For La2YScO6 (Amm2), the pressure giving a lattice parameter c of 8.3780 Å within 0.0200 Å is located with PET-MAD-S 1.6 calculations in UPET 0.3.1. Calculations are available only at 0, 5, 10 and 15 GPa.

At 15 GPa, the first run yields 8.0798 Å.

10 GPa is chosen next because the value is too low and pressure usually shortens the lattice parameters. It gives 8.2274 Å.

A linear estimate from the last two runs puts the target at about 4.9 GPa. The nearest setting available is 5 GPa, which gives 8.3904 Å.

This meets the target within tolerance, which ends the search.